# Matching a target maximum gap near the Fermi level within antimony-doped crystals

Target: a maximum gap near the Fermi level of 0.679 eV, within 0.100 eV, among 13 antimony-doped crystals. Candidates are computed in turn with r2SCAN in the unnamed code. Each candidate's distance to the site's neighbours, taken from earlier calculations:

```
candidate   crystal structure                      defect  mean distance to neighbours (Å)
Cd3Hg2SeS4              I-4m2  Sb-doped, cell of 30 atoms                           2.6439
MgHg3Te4                I-42m  Sb-doped, cell of 32 atoms                           2.7488
HfZn2SnO6                  R3  Sb-doped, cell of 40 atoms                           2.1101
Sr3SiO                   Imma  Sb-doped, cell of 40 atoms                           3.6423
GaN               zinc blende  Sb-doped, cell of 32 atoms                           2.2085
ZnAg2SiTe4                I-4  Sb-doped, cell of 40 atoms                           2.6398
ZnCu2SiS4              Pmn2_1  Sb-doped, cell of 32 atoms                           2.5152
Sn2PbSe2S                P3m1  Sb-doped, cell of 24 atoms                           2.9284
Ba4Se3S5                   P1  Sb-doped, cell of 36 atoms                           2.5423
Ga2S3                      Cc  Sb-doped, cell of 40 atoms                           2.5945
Sr2ZnBiP               P2_1/m  Sb-doped, cell of 30 atoms                           2.6621
Al4Bi2O9                 Pbam  Sb-doped, cell of 30 atoms                           2.1064
CdPb4Te5                 I4/m  Sb-doped, cell of 40 atoms                           3.0953
```

Since a larger distance to the site's neighbours has mostly meant a smaller maximum gap near the Fermi level for antimony-doped crystals in earlier results, the next candidate is picked by its distance to the site's neighbours.

First up is Sb-doped Ga2S3, at 1.224 eV. To come down, the next choice is Sb-doped Sn2PbSe2S, whose distance to the site's neighbours of 2.9284 Å is larger. It gives 0.201 eV. A straight line through the last two results puts the target at a distance to the site's neighbours of about 2.7724 Å. Of those left, Sb-doped MgHg3Te4 comes nearest (2.7488 Å) and gives 0.335 eV. The result is too low. Next comes Sb-doped ZnAg2SiTe4, whose distance to the site's neighbours is smaller (2.6398 Å). It gives 0.942 eV. Linear estimate: a distance to the site's neighbours of about 2.6870 Å. Nearest remaining candidate Sb-doped Sr2ZnBiP (2.6621 Å), result 0.641 eV. With this result the search has found its crystal, after five runs.